## Crystals that contain indium with a chosen band gap

We search 16 crystals that contain indium for a band gap of 0.443 eV, within 0.080 eV. The calculations use LAK in VASP. One candidate is done at a time. The atomic positions and cells were relaxed with PBE before this step. The mean atomic mass of each candidate is already known:

```
candidate           mean atomic mass (u)
MnInNiAg (P4mm)                       84
Ga4In2As3N3 (P3m1)                    65
InCd (Cmmm)                          114
GaIn3O6 (R3)                          51
Sc4AlInN6 (C2/m)                      34
AlGaInP3 (P3m1)                       51
Al2InSb3 (P3m1)                       89
AlInCu2O4 (P3m1)                      42
AlIn3Sb2As2 (Pmm2)                    96
Sc3In2N5 (I4/mmm)                     43
GaIn2SbAs2 (P3m1)                     95
Y2InN3 (Immm)                         56
AlGaIn2N4 (Fmm2)                      48
In2Ag (P6/mmm)                       113
HfIn2SiO7 (Cm)                        50
SrIn2SbP (P6_3mc)                     94
```

Among crystals that contain indium, earlier results link the two properties. When the mean atomic mass is higher, the band gap is mostly smaller. The choice follows this.

1. First candidate: Al2InSb3, giving 1.126 eV.
2. Too high. Next comes a crystal with a higher mean atomic mass, In2Ag (113 u). Result: 0.000 eV.
3. The last two results define a straight line. It meets the target near a mean atomic mass of 104 u. Closest left: AlIn3Sb2As2, at 96 u, giving 0.301 eV.
4. Too low. Next comes a crystal with a lower mean atomic mass, SrIn2SbP (94 u). Result: 0.437 eV.

This crystal matches the target 0.443 eV. The search stops after four runs.